Calculations with PBEsol in VASP are used to locate the pressure at which the lattice parameter a of HfTi2SiO8 (Pmmm) equals 2.944 Å to within 0.001 Å. Runs are available only at 0, 2.5, 5 and 7.5 GPa.

We begin at 7.5 GPa and obtain 2.931 Å. The current value is too low, and pressure usually shortens the lattice parameters. This points to 5 GPa as the next setting. It gives 2.938 Å.

From the last two runs, a straight line places the target at roughly 2.9 GPa, so the nearest available setting, 2.5 GPa, is run next and gives 2.944 Å. The result matches the target of 2.944 Å within the tolerance, so the search stops after three runs.